# Cs2Pt3S4 (Fmmm): the share of Pt replaced by Pd that gives a chosen formation energy

Calculations with PBEsol in VASP are used to find the share of Pt replaced by Pd that brings the formation energy of Cs2Pt3S4 (Fmmm) to -0.8026 eV/atom, within 0.0010 eV/atom. Calculations can be done at 0, 33.3, 66.7 and 100 % and at no other setting.

At 100 %, the first run gives -0.8083 eV/atom.

A value that is too low at the outermost setting leaves a single direction open. The search therefore continues with 66.7 % and obtains -0.8025 eV/atom.

With this value the target of -0.8026 eV/atom is met, and no further run is needed.